Candidates are drawn from 10 crystals that contain tungsten, and for each in turn the density is calculated with PBEsol in the unnamed plane-wave code. The aim is a value of 9.7 g/cm³, within 0.3 g/cm³. The candidates and their known mean atomic masses are listed here.

| candidate | mean atomic mass (u) |
|---|---|
| WTe (zinc blende) | 155.7 |
| W2C (CdI2 type) | 126.6 |
| LaWN3 (R3c) | 73.0 |
| WC (Pm-3m) | 97.9 |
| AlWB (Cmcm) | 73.9 |
| WOF4 (I4) | 46.0 |
| CaWO4 (I4_1/a) | 48.0 |
| Al5W (P6_322) | 53.1 |
| WTe2 (Fm-3m) | 146.3 |
| WO3 (Cmcm) | 58.0 |

Earlier results for crystals that contain tungsten show that those with a higher mean atomic mass mostly have a higher density. This guides the choice of candidate. The search begins with W2C, which gives 17.0 g/cm³. With the result above the target, WOF4 follows, having a mean atomic mass of 46.0 u, which is lower. Its result is 4.5 g/cm³. From the last two results, a linear estimate suggests a mean atomic mass of about 79.5 u. The remaining candidate nearest to this is AlWB (73.9 u), giving 10.7 g/cm³. A straight line through the last two results puts the target at a mean atomic mass of about 69.4 u. Of the candidates left, LaWN3 comes nearest (73.0 u), and it gives 9.6 g/cm³. The result falls within the tolerance of the target, so this is the crystal being sought.